# Matching a required density of states near the Fermi level within crystals of space group P4/mmm

Which of 12 crystals of space group P4/mmm has a density of states near the Fermi level of 0.40 states/eV per atom, within 0.03 states/eV per atom? Density of states near the Fermi level is calculated for one candidate at a time with PBE in CP2K 2026.2. The calculations use structures previously relaxed with PBEsol. Mean atomic mass is already known for each candidate:

| candidate | mean atomic mass (u) |
|---|---|
| HfTiCN | 63.1 |
| NiIr3 | 158.8 |
| TiIr2W | 154.0 |
| CoNiSi4 | 38.3 |
| CuPtTe2 | 128.5 |
| Sr2ZrNbO6 | 45.5 |
| Ba2HfNbO6 | 64.2 |
| Al4CoNiPt2 | 77.0 |
| BaIn2SnO6 | 58.2 |
| MnGa2Fe | 62.6 |
| Sr2ZrRuO6 | 46.4 |
| PdPt3 | 172.9 |

Earlier results for crystals of space group P4/mmm show that those with a higher mean atomic mass mostly have a higher density of states near the Fermi level. This guides the choice of candidates.

Candidate 1: PdPt3, result 1.76 states/eV per atom.

The result exceeds the target. The next choice, CoNiSi4, has a lower mean atomic mass of 38.3 u and gives 0.19 states/eV per atom.

Fitting a straight line to the last two points gives a mean atomic mass of about 56.3 u. BaIn2SnO6, at 58.2 u, is the nearest match left. It yields 0.91 states/eV per atom.

Linear estimate from the last two results: mean atomic mass ≈ 44.1 u. Nearest remaining candidate: Sr2ZrNbO6 (45.5 u), result 0.21 states/eV per atom.

A straight line through the last two results puts the target at a mean atomic mass of about 48.9 u. Of the candidates left, Sr2ZrRuO6 comes nearest, at 46.4 u, and it gives 0.46 states/eV per atom.

No untried candidate has a mean atomic mass in the interval from 45.5 u to 46.4 u, which is where the results so far and the search rule place the wanted crystal. The search therefore ended without finding it. The closest result was 0.46 states/eV per atom, obtained for Sr2ZrRuO6.